Reaching a target in-plane stress in Si3N4 (Fd-3m) by varying the biaxial strain in the (001) plane

The question: at which biaxial strain in the (001) plane does the in-plane stress of Si3N4 (Fd-3m) reach −11.200 GPa, within 2.000 GPa? Calculations with PBEsol in VASP 6.6.1 answer it. Runs are available only at -2.4, -1.2, +1.2 and +2.4 %.

The first run, at +1.2 %, gives 6.720 GPa.

So far the value is too high. We know that more stretching needs more tensile stress. The search therefore moves to −1.2 %. The result is −7.451 GPa.

We moved in the right direction, but too little. The next setting, −2.4 %, goes further. The result is −15.688 GPa.

No available setting meets the target of −11.200 GPa. The neighbours −2.4 % and −1.2 % bracket it. Both results miss by more than the tolerance. The nearer one is −1.2 %, at −7.451 GPa. Between the two, a straight line crosses the target near −1.7 %.